The aim is to find the biaxial strain in the (001) plane at which the mean nearest-neighbour distance of Cd2HgTe3 (I-4m2) reaches 2.831 Å, within 0.001 Å. This is determined by calculations with r2SCAN in VASP. Runs can be performed at -2.4, -1.6, -0.8 and 0 %, and at no other setting.

Starting at 0 %, the calculation returns 2.841 Å.

It is known that stretching a crystal usually moves its atoms apart. As the value was too high, the search moved to −1.6 %, and the result was 2.831 Å. This is within the tolerance, and the search was stopped after two runs.